The question was which of these 12 crystals that contain nickel has a density of 9.93 g/cm³, give or take 0.10 g/cm³. I ran the candidates one by one with PBEsol in VASP 6.6.1. Each candidate's mean atomic mass was already available:

```
candidate,structure,mean atomic mass (u)
Ni3S2,R32,48.04
Al5Ni2IrRu2,P4mm,64.67
NiRuSi,P-62m,62.62
Zr2InNiAu,Cmmm,110.59
AlNiCu2,R3m,53.19
MnFe2Ni3,C2/m,57.12
Ni3CuAg2Sn2,Pm,86.60
Fe2CoNi5,Pmmm,58.01
NiCuSi,half-Heusler,50.11
ScInNiO4,I4mm,40.35
NiCN2,P6_3/mmc,24.68
Fe2Ni3Ru,P4/mmm,64.81
```

For crystals that contain nickel, earlier results show a clear trend. A higher mean atomic mass usually means a higher density. So I picked candidates with that in mind.

ScInNiO4 came first, with a result of 6.19 g/cm³.

That is too low, so I picked a crystal with a higher mean atomic mass: Fe2Ni3Ru, at 64.81 u. It gave 9.58 g/cm³.

The value was too low, so the next candidate needed a higher mean atomic mass. Ni3CuAg2Sn2 has 86.60 u. Its result was 9.94 g/cm³.

This one fits, so I stopped here.